Finding the biaxial strain in the (001) plane at which NiSi (P2_13) reaches a target in-plane stress

We look for the biaxial strain in the (001) plane at which NiSi (P2_13) has an in-plane stress of 1.8 GPa. A difference of 0.2 GPa is allowed. The runs use PBE in VASP. Only a fixed set of settings can be used. These are -1.6, -0.8, +0.8 and +1.6 %.

The first run, at +0.8 %, gives 1.3 GPa. The last run gives a value that is too low. The next setting follows from the fact that more stretching needs more tensile stress. It is +1.6 %, and it gives 1.8 GPa. The result lies within the tolerance of the target value. We stop.